### Adjusting share of Sb replaced by As to obtain a given lattice parameter b for YSb (rock salt)

The question taken up next concerns YSb (rock salt): which share of Sb replaced by As gives it a lattice parameter b of 4.338 Å, to within 0.020 Å? It is settled by calculations with PBE in Quantum ESPRESSO. Calculations are available at 0, 33.3, 66.7 and 100 % and at no other settings.

A first calculation is made at 66.7 % and returns 4.189 Å. With only one value, and that one below the target, the direction of the next step is not yet known. A run at 33.3 % is therefore added, giving 4.274 Å. According to a straight line through the two most recent results, the target lies at about 8 %. Since the nearest setting available is 0 %, the next run is made there and gives 4.389 Å. Although the results for the neighbouring settings 0 % and 33.3 % enclose the target of 4.338 Å, both remain outside the tolerance. The best of them is 0 %, which gives 4.389 Å. By linear interpolation the target would be reached at about 15 %.